## Finding the biaxial strain in the (001) plane that gives GaAlN2 (P-4m2) a target band gap

The study seeks the biaxial strain in the (001) plane at which GaAlN2 (P-4m2) has a band gap of 2.809 eV, within 0.007 eV. We run PBEsol in the unnamed plane-wave code to find it. Runs are available at -2, -1, 0, +1 and +2 % and at no other setting.

Our first run uses 0 % and returns 2.776 eV. The result is too low. One point does not fix the direction, so we test -2 %, which yields 2.850 eV. The last two runs define a straight line that hits the target at about -0.9 %. We calculate at the nearest available setting, -1 %, which gives 2.813 eV. The result lies within the tolerance, which ends the search after three runs.